The aim here is to find the pressure for which LiAgSi2B2 (P-3m1) has a change in volume per atom of -6.5 %, within 0.2 %, using WC calculations in GPAW 26.7.0. Runs are limited to 1.5, 3, 4.5 and 6 GPa, and no intermediate settings are available.

A first calculation is made at 1.5 GPa and gives -1.9 %. At the extreme setting used first, the value was too high. Settings on one side are therefore the only ones left, and 3 GPa was tried next. It gave -3.6 %.

Drawing a straight line through the two most recent points gives about 5.6 GPa for the target. The closest setting we can use is 6 GPa, and it yields -6.6 %. The result is within the tolerance of the target value, so no further runs are needed.